### Screening crystals of four elements for a given band gap

Which of 13 crystals of four elements has a band gap of 0.752 eV, within 0.090 eV? The band gap is calculated with PBEsol in Quantum ESPRESSO 7.5, one candidate at a time. Earlier calculations give the following values of mean nearest-neighbour distance for the candidates.

| candidate | structure | mean nearest-neighbour distance (Å) |
|---|---|---|
| MgSiAs2O8 | Amm2 | 1.718 |
| NbRuCN | P-6m2 | 2.034 |
| BeCdSn2As4 | I-42m | 2.388 |
| Cs2MgS2O6 | R-3m | 1.874 |
| AlInCu2S4 | I-4 | 2.299 |
| ZnCu2GeSe4 | I-42m | 2.385 |
| BaGe2SnO7 | Imma | 1.977 |
| TiWSiGe | Pmm2 | 2.607 |
| InCdSbSe | R3m | 2.692 |
| BaCaTi2O6 | Fm-3m | 2.120 |
| TaNb3Bi2As2 | Cm | 2.656 |
| Sc2AlGaS6 | Cm | 2.375 |
| La2ZnNiO6 | R-3 | 2.000 |

To choose among the candidates, we use what earlier results show for crystals of four elements: a larger mean nearest-neighbour distance mostly comes with a smaller band gap.

Candidate 1 is Cs2MgS2O6. The calculation gives 4.800 eV. Too high, so a larger mean nearest-neighbour distance is wanted next. InCdSbSe, with 2.692 Å, gives 0.000 eV. The linear estimate from the last two results is a mean nearest-neighbour distance of about 2.564 Å. The closest remaining candidate is TiWSiGe (2.607 Å). It gives 0.000 eV. Below the target. Next is BeCdSn2As4, with a mean nearest-neighbour distance of 2.388 Å, which is smaller. The calculation gives 0.000 eV. Since the value lies below the target, we take BaCaTi2O6, whose mean nearest-neighbour distance is smaller at 2.120 Å. Its result is 1.825 eV. From the last two results, a straight line meets the target at a mean nearest-neighbour distance of roughly 2.278 Å. Among those left, AlInCu2S4 is nearest with 2.299 Å, and its result is 0.773 eV. Since this lies within the tolerance, the search ends with this crystal.